At which biaxial strain in the (111) plane does the mean nearest-neighbour distance of Cs2InSbBr6 (Fm-3m) come to 3.0554 Å, within 0.0020 Å? We run PBEsol calculations in VASP to find out. We restrict the search to -3, -2, -1 and 0 %, since the setup allows runs at these settings only.

Our first run uses 0 % and returns 3.0667 Å. The current value is too high, and stretching a crystal usually moves its atoms apart. The next run therefore uses -1 % and returns 3.0562 Å. This lies within the tolerance, and the search closes after two runs.